For W4Te7Se (P3m1), I'm looking for the biaxial strain in the (0001) plane that gives a strain normal to the plane of 0.494 % ± 0.100 %, using rev-vdW-DF2 in VASP. For this check, the available settings are -2, -1, +1 and +2 %, so the answer has to come from one of those.

At +2 % the result is -0.968 %.

A crystal that is stretched in a plane usually gets thinner across it. Given that the value is too low, -1 % is the sensible next setting, and it gives 0.486 %.

Close enough to the target of 0.494 %. Done after two runs.